This entry seeks the pressure at which MgSnN2 (R3m) has a minimum optical phonon frequency of 115.15 cm⁻¹. A deviation of 0.40 cm⁻¹ is accepted. The runs use PET-OMAD-S in UPET. Each run must use one of the settings 0, 2.5, 5, 7.5 and 10 GPa.

At 0 GPa the result is 123.35 cm⁻¹. The first setting tried was the outermost one available. The value it produced was too high. Only one direction is left open. The next run uses 2.5 GPa and returns 121.45 cm⁻¹. By a linear estimate, the target lies near 10.8 GPa. The next run uses 10 GPa, which is nearest. It gives 115.23 cm⁻¹. This is close enough to the target. No further runs are needed.